### Tuning the lattice parameter c of Si3Sn (P3m1) by share of Si replaced by Pb

This section determines, by PET-OMAD-S calculations in UPET 0.3.1, the share of Si replaced by Pb that brings the lattice parameter c of Si3Sn (P3m1) to 7.9662 Å within 0.0600 Å. The set of permitted settings is restricted to 0, 33.3, 66.7 and 100 %.

At 33.3 % the calculation yields 7.0763 Å. Too low. With one point the direction is undetermined, so the next run is at 100 %: 7.9740 Å. The result lies within the tolerance, so the search ends here.